It was to be found at which biaxial strain in the (0001) plane the density of AlInAsP (R3m) comes to 4.072 g/cm³, within 0.009 g/cm³. For this, calculations were run with PET-OMat-S in UPET. Runs can only be carried out at the following settings: 0, +1, +2 and +3 %.

At 0 %, the first run gave 4.128 g/cm³.

So far the value is too high. The next setting, +1 %, was picked on the side indicated by the fact that stretching a crystal usually lowers its density, and it gave 4.066 g/cm³. The tolerance is met by this value, so the search was concluded.